At what biaxial strain in its plane does the mean nearest-neighbour distance of GeBi2Te4 (single layer) come to 3.0413 Å, within 0.0020 Å? Calculations with PBE in GPAW provide the answer. I could run the calculations only at the following settings: 0, +1, +2 and +4 %.

My first calculation was made at 0 % and gave 3.0373 Å.

The last result was too low, and because stretching a crystal usually moves its atoms apart, the following run used +1 %. It returned 3.0472 Å. This search found no suitable setting. For the neighbouring settings 0 % and +1 %, the results lie on either side of 3.0413 Å, each outside the tolerance. I take 0 %, at 3.0373 Å, as the closest, and linear interpolation suggests about +0.4 %.